Finding a wanted maximum atomic spin moment among crystals of space group I4/mmm

Which of 11 crystals of space group I4/mmm reaches a maximum atomic spin moment of 4.4 μB, within 0.2 μB? PBE+U calculations in VASP test one candidate at a time. Earlier calculations already provide the volumes per atom of the candidates, shown here:

| candidate | volume per atom (Å³) |
|---|---|
| Eu3Ir4Ge16 | 20.9 |
| Ba2TaVO6 | 13.7 |
| Sr5Co2RuO10 | 14.0 |
| Fe3PF12 | 15.3 |
| NiPb2AsO6 | 12.1 |
| GdYNi2P8 | 18.6 |
| GdGa8Fe4 | 14.9 |
| BaEu2Ir4Ge16 | 21.0 |
| Sr5Mn2InO10 | 14.3 |
| Ba4Cr3MoO12 | 13.1 |
| Y2Mn3Ag2O10 | 11.7 |

Among crystals of space group I4/mmm, those whose volume per atom is larger have mostly shown a larger maximum atomic spin moment in earlier results. The search uses this as a guide. First up is Y2Mn3Ag2O10, at 3.2 μB. Since the result falls short of the target, the next candidate is chosen with a larger volume per atom. This is Ba4Cr3MoO12, with a volume per atom of 13.1 Å³, and its calculation yields 2.9 μB. The result for Ba4Cr3MoO12 moved away from the target, against the rule of thumb, so volume per atom is not all that counts. The search goes on. To go up, the next choice is Fe3PF12, whose volume per atom of 15.3 Å³ is larger. It gives 4.4 μB. This crystal fits the target, so the search stops here.